This page records a search for the strain along [11-20] under uniaxial stress that gives NbCrSi (P-62m) a volume per atom of 13.762 Å³, within 0.006 Å³. All runs were made with PBEsol in CP2K. The runs are restricted to -0.8, 0, +0.8 and +1.6 %.

The first run is made at -0.8 %, and 13.681 Å³ is obtained. It is known that stretching a crystal usually gives it more volume. With the current value too low, the search was therefore moved to +0.8 %, which gave 13.765 Å³. The result lies close enough to the target, and no further runs are needed. In total, two runs were made. By interpolation between runs, the exact value of 13.762 Å³ corresponds to about +0.743 %.